Find the biaxial strain in the (010) plane for which the maximum zone-centre phonon frequency without LO shift of BN (Fmm2) equals 1420 cm⁻¹, within 10 cm⁻¹. The calculations use rev-vdW-DF2 and run in Quantum ESPRESSO. The allowed settings are -3.6, -2.4, -1.2 and 0 %. We cannot run a calculation at any other setting.

The first setting is 0 %. The value there is 1347 cm⁻¹. The first run used a setting at one end of the range, and its value is too low. Only settings on one side remain. The next run uses -2.4 %. It gives 1486 cm⁻¹.

By a linear estimate, the target is reached at about -1.3 %. We take -1.2 %, the nearest setting. The run gives 1415 cm⁻¹. The target of 1420 cm⁻¹ is reached within the tolerance. The search ends after three runs.